For Y2Sc3In3N8 (Pmm2), the share of In replaced by Al is sought at which the density equals 6.06 g/cm³ to within 0.10 g/cm³. The calculations employ r2SCAN and were run in the unnamed code. Only the settings 0, 33.3, 66.7 and 100 % are open to calculation in the present work.

The initial run was made at 33.3 % and produced 5.80 g/cm³. This value is too low, and a single run does not show in which direction to proceed. A second run was therefore made at 0 %, giving 6.29 g/cm³. The search ends without a setting that satisfies the tolerance. The target of 6.06 g/cm³ falls between the results for the adjacent settings 0 % and 33.3 %, and both remain outside the tolerance. Of these, 0 % comes closest, giving 6.29 g/cm³. A straight line between the two results would reach the target at about 16 %.